Target ionisation energy: a search among films that contain nitrogen

This memo tracks a search through 11 films that contain nitrogen for an ionisation energy of 3.9 eV, within 0.1 eV. Each candidate is run separately with LAK in VASP 6.6.1. Structural relaxation was done separately and earlier, with PBE.

For each candidate, the band gap from earlier calculations is listed below.

| candidate | crystal structure | film | band gap (eV) |
|---|---|---|---|
| Ga3B2N5(110) | – | 8 Å, B at the surface | 1.49 |
| GaN(110) | zinc blende | 4.8 Å | 1.52 |
| ScN(001) | rock salt | 15.8 Å | 0.50 |
| NbNO(110) | I4_1md | 9.7 Å | 2.08 |
| AlB2N3(100) | Imm2 | 4.1 Å | 1.80 |
| Al2PN(11-20) | P3m1 | 8.7 Å | 1.78 |
| MgSiN2(010) | Pna2_1 | 13.0 Å | 3.48 |
| Y2Sc3N5(001) | – | 11 Å, Y at the surface | 0.62 |
| Sc2AlN3(001) | Immm | 9.2 Å | 1.22 |
| Y2Si3N4O3(100) | P-42_1m | 7.6 Å | 1.82 |
| Sc3Al2N5(001) | – | 11 Å, Al at the surface | 0.86 |

For films that contain nitrogen, earlier results point to a trend: the band gap and the ionisation energy mostly rise together. So a larger band gap suggests a higher ionisation energy, and we pick accordingly.

Our first run is on NbNO(110), which gives 6.6 eV.

Too high. Next is ScN(001), whose band gap is smaller at 0.50 eV, and it gives 3.9 eV.

That matches the target of 3.9 eV, and the search ends with this crystal.